Picking one of the crystals of space group P3m1 that contain palladium by its Fermi velocity

We have 10 crystals of space group P3m1 that contain palladium. We want one with a Fermi velocity of 2.3 ×10⁵ m/s, give or take 0.2 ×10⁵ m/s. Each candidate is calculated separately with LDA in FLEUR. The structures used here were not relaxed with the same method. They were relaxed beforehand with PBEsol.

We already know the mean atomic mass of each candidate. They are shown in the table below.

| candidate | mean atomic mass (u) |
|---|---|
| InAgAuPd | 131.52 |
| InCuAuPd | 120.44 |
| MnFePd | 72.40 |
| CoNiPd | 74.68 |
| NiAuPdSn | 120.20 |
| InAuPdSb | 134.99 |
| CoNiPd2 | 82.62 |
| NiAuPd2 | 117.13 |
| InAuPdSn | 134.23 |
| InAuPdGe | 122.71 |

Earlier work on crystals of space group P3m1 that contain palladium gives us a hint. If the mean atomic mass is higher, the Fermi velocity is mostly higher as well. We follow this hint when choosing. Our first choice is InCuAuPd. For it we obtain 8.1 ×10⁵ m/s. The value lies above the target. The next candidate should have a lower mean atomic mass. MnFePd has 72.40 u, and it gives 2.2 ×10⁵ m/s. Here we have found the crystal we were looking for. No more candidates need checking.